## Which pressure gives GaBP2 (P-4m2) the wanted mean nearest-neighbour distance

Search for GaBP2 (P-4m2): at what pressure is the mean nearest-neighbour distance equal to 2.0120 Å, within 0.0050 Å? Each run is a PBEsol calculation in ABINIT. Runs are available only at 0, 5, 10, 15 and 20 GPa.

First run: 5 GPa, giving 2.0767 Å. The value so far is too high. Since pressure usually brings the atoms closer together, the next setting is 10 GPa. It gives 2.0520 Å.

The last two runs, joined by a straight line, point to about 18.1 GPa. The closest available setting is 20 GPa, which gives 2.0116 Å. This meets the target of 2.0120 Å. No further runs.